## Which of the crystals with the Heusler structure that contain iridium has the wanted density of states near the Fermi level

Which of 11 crystals with the Heusler structure that contain iridium has a density of states near the Fermi level of 0.90 states/eV per atom, within 0.04 states/eV per atom? The density of states near the Fermi level is calculated for one candidate at a time with PBE in FLEUR. The geometries used here come from an earlier relaxation with PBEsol.

Known values of mean atomic mass for the candidates:

| candidate | mean atomic mass (u) |
|---|---|
| Lu2NiIr | 150 |
| Al2CoIr | 76 |
| TiPd2Ir | 113 |
| LiAl2Ir | 63 |
| Y2NiIr | 107 |
| Ti2NiIr | 87 |
| GaCu2Ir | 97 |
| LiIn2Ir | 107 |
| AlIr2W | 149 |
| LiGa2Ir | 85 |
| Dy2NiIr | 144 |

Among crystals with the Heusler structure that contain iridium, those with a higher mean atomic mass mostly have a higher density of states near the Fermi level. The search uses this as a guide.

First candidate: LiIn2Ir, with a density of states near the Fermi level of 0.36 states/eV per atom. This is too low. A crystal with a higher mean atomic mass is next: TiPd2Ir, with 113 u. It gives 0.90 states/eV per atom. This crystal is the one sought. The search ends.